Problem: which of 13 crystals that contain selenium has a minimum direct gap of 1.452 eV, within 0.040 eV? The minimum direct gap is calculated with rVV10 in the unnamed plane-wave code, one candidate at a time.

Given data: the mean nearest-neighbour distance of every candidate, taken from earlier calculations.

| candidate | structure | mean nearest-neighbour distance (Å) |
|---|---|---|
| H2SeC10O2F4 | P-1 | 1.33 |
| WSe2 | P6_3/mmc | 2.57 |
| WMo3Te7Se | P3m1 | 2.74 |
| ZrHf2Se5S | P3m1 | 2.68 |
| Mo4Te7Se | P3m1 | 2.74 |
| PH2SeC8F3 | P-1 | 1.36 |
| PbSe | P4/nmm | 3.03 |
| BiSe2 | C2/m | 2.67 |
| PdPtSe4O10 | P-1 | 1.79 |
| SnPbTeSe | R3m | 3.13 |
| Ge4TeSeSO | Pm | 2.37 |
| Pb2SeS | P4/nmm | 3.02 |
| TiPtSe2S2 | P2/m | 2.50 |

Since earlier results for crystals that contain selenium mostly pair a larger mean nearest-neighbour distance with a smaller minimum direct gap, this trend directs the search. For ZrHf2Se5S, the first candidate, the calculation gives 1.086 eV. That is too low, so a crystal with a smaller mean nearest-neighbour distance comes next: Ge4TeSeSO, with a mean nearest-neighbour distance of 2.37 Å. It gives 0.492 eV. Contrary to expectation, the value for Ge4TeSeSO lies further from the target. Clearly more than mean nearest-neighbour distance matters, so the search goes on. Since the value is too low, the search moves to a smaller mean nearest-neighbour distance. The choice is H2SeC10O2F4 (1.33 Å), which gives 2.669 eV. From the last two results, a linear estimate points to a mean nearest-neighbour distance of about 1.91 Å. Of the remaining crystals, PdPtSe4O10, at 1.79 Å, is nearest. It gives 0.672 eV. To bring the value up, PH2SeC8F3 is taken next, since its mean nearest-neighbour distance is smaller (1.36 Å). The result is 1.439 eV. Here the crystal meets the target of 1.452 eV, and no further candidates need checking.